I looked for the biaxial strain in the (0001) plane that gives AlAg (R-3m) a density of 6.69 g/cm³, allowing 0.02 g/cm³ either way. The calculations use PBEsol in VASP. The available runs cover -1.2, 0, +1.2 and +2.4 % and nothing in between.

I start at 0 % and get 6.91 g/cm³. With the value too high, I used what is known from physics: stretching a crystal usually lowers its density. That pointed me to +2.4 %, and the run gave 6.69 g/cm³. This result meets the target within the tolerance, and two runs were enough.